Goal: among 12 crystals of three elements, find one with a band gap of 2.270 eV, within 0.200 eV. Band gap is calculated one candidate at a time with mBJ in VASP 6.6.1. Geometry came from a prior PBE relaxation.

Mean atomic mass is already known for all candidates:

| candidate | structure | mean atomic mass (u) |
|---|---|---|
| K2ReI6 | Fm-3m | 114.0 |
| SnPbO3 | Amm2 | 74.8 |
| Al2GaN3 | P-3m1 | 27.6 |
| Y2InN3 | P-3m1 | 55.8 |
| Ca3WO6 | P2_1/c | 40.0 |
| HfTiO4 | P2/c | 48.4 |
| CuBiO2 | P3m1 | 76.1 |
| La2PN | P4/mmm | 80.7 |
| GaFe3O6 | R3 | 33.3 |
| GaIn5As6 | Pm | 91.1 |
| NbAlO4 | C2/m | 30.6 |
| ScCuF4 | R-3m | 30.7 |

Among crystals of three elements, earlier results link a higher mean atomic mass to a smaller band gap in most cases. The search uses this to pick the next candidate. Starting with HfTiO4, the band gap comes out as 3.892 eV. This is too high, so a crystal with a higher mean atomic mass comes next: La2PN, whose mean atomic mass is 80.7 u. It gives 0.303 eV. Linear estimate: mean atomic mass near 63.0 u. Y2InN3, at 55.8 u, is nearest among those left and gives 2.210 eV. Target met. This crystal ends the search after three runs.